### Finding the strain along [001] under uniaxial stress that gives ZnSnP2 (I-42d) a target transverse strain

For ZnSnP2 (I-42d), the transverse strain should come to 1.08 %, within 0.10 %. Calculations with PBE+D3(BJ) in SIESTA determine the strain along [001] under uniaxial stress needed. Calculations are available only at the following settings: -3, -1.5, +1.5 and +3 %.

At -1.5 %, the result is 0.50 %. The value so far is too low. Since a crystal that is stretched in one direction usually shrinks across it, the next run moves to -3 %, which gives 1.02 %. The result is close enough to the target of 1.08 %, and the search stops here.